You want to know what pressure brings the band gap of GaInSbAs (R3m) to 0.545 eV, give or take 0.030 eV. I find out with mBJ in VASP. These values use structures that I first relax with PBE. I can run the calculations at 0, 2, 4 and 6 GPa and at no other settings.

The first run, at 0 GPa, gives 0.339 eV. A value below the target came from the very first run, which used an extreme setting. Only the settings on the opposite side are left, and 2 GPa is tried next, giving 0.557 eV. This lies within the tolerance, so I stop the search. Interpolating between the runs, exactly 0.545 eV would come at about 1.89 GPa.